The aim is to find, among 10 crystals that contain sodium, a crystal with a minimum direct gap of 1.2 eV, to within 0.1 eV. Each candidate is calculated in turn with RPBE in SIESTA. The crystal structures were relaxed beforehand with PBE. For guidance, here is the mean atomic mass of each candidate, known beforehand.

| candidate | mean atomic mass (u) |
|---|---|
| Na3Tl2Ag3Se4 (Cm) | 93 |
| Na2In2S3 (C2/m) | 53 |
| NaLiTaNbO6 (R3) | 40 |
| Na3Ag3Au2Se4 (Cm) | 92 |
| NaLiI6O16 (P-4) | 44 |
| K2Na3Ag3Se4 (Cm) | 66 |
| NaSr2LaTi4O12 (P-42m) | 36 |
| NaLiNb2O6 (R3) | 31 |
| Na3Li2Ag3Se4 (Cm) | 60 |
| Na3ScCl6 (P2_1/c) | 33 |

Among crystals that contain sodium, a higher mean atomic mass has mostly gone with a smaller minimum direct gap in earlier results. This guides which candidate I try next.

I start with Na3ScCl6, which gives 4.0 eV.

Above the target, so the next candidate should have a higher mean atomic mass. Na3Ag3Au2Se4, at 92 u, gives 0.8 eV.

Since the value falls short, I move to a lower mean atomic mass and choose K2Na3Ag3Se4 (66 u). The result is 1.2 eV.

The result is close enough to 1.2 eV. I take this crystal as the answer.